**Selection of a crystal by electron affinity from films with (10-10) faces**

The task was to identify which of 14 films with (10-10) faces has an electron affinity of 3.02 eV within 0.09 eV. The electron affinity was computed successively for individual candidates with LDA in SIESTA. The crystal structures had previously been relaxed with PBEsol.

The following table gives the band gap of the candidates, taken from earlier calculations.

| candidate | crystal structure | film | band gap (eV) |
|---|---|---|---|
| MgSe(10-10) | wurtzite | 14.6 Å | 2.569 |
| SiGe5C6(10-10) | P31m | 9.5 Å | 0.403 |
| CdPb2SeS2(10-10) | P-3m1 | 14.2 Å | 0.783 |
| SiGe3(10-10) | P6_3mc | 3.4 Å, H-capped | 1.770 |
| NaLi2H3(10-10) | P-3m1 | 5.3 Å | 2.525 |
| Li2ZrF6(10-10) | P-31m | 8.6 Å | 6.718 |
| ScInN2(10-10) | R-3m | 3.8 Å | 0.515 |
| ZnTe(10-10) | P6_3mc | 7.4 Å | 1.528 |
| HgS(10-10) | P6_3mc | 3.6 Å | 0.818 |
| AlN(10-10) | wurtzite | 8.1 Å | 2.662 |
| Mg2Zn3CdO6(10-10) | P31m | 14.9 Å | 1.512 |
| Al5GaN6(10-10) | P31m | 14.1 Å | 3.060 |
| GaN(10-10) | wurtzite | 5.5 Å | 2.026 |
| GeC(10-10) | wurtzite | 8.4 Å, H-capped | 2.720 |

Earlier results for films with (10-10) faces show that those with a larger band gap mostly have a smaller electron affinity. This trend was used to guide the choice among the candidates.

The search started with Mg2Zn3CdO6(10-10), whose electron affinity comes out as 4.30 eV. With the value above the target, the search moved to Al5GaN6(10-10), a crystal with a larger band gap (3.060 eV), which gives 3.06 eV. The result lies within the tolerance, and this crystal is therefore the one sought.